For SiGeO4 (I4_1md), the question is which strain along [001] under uniaxial stress gives a band gap of 3.13 eV within 0.02 eV. Each run is a PBEsol+D3(BJ) calculation in GPAW. The entries for this crystal cover -2, -1, 0, +1 and +2 % and no other settings.

A first calculation at 0 % yields 3.02 eV.

The value is below the target. With one point the direction is unknown, so the next run is at +1 %, giving 2.91 eV.

A straight line through the last two runs reaches the target at about -1.0 %. The nearest available setting, -1 %, gives 3.12 eV.

This is within the tolerance of the target, and the search ends after three runs.

In the following table, the runs are listed in the order in which they were carried out.

| strain (%) | band gap (eV) |
|---|---|
| 0 | 3.02 |
| 1 | 2.91 |
| -1 | 3.12 |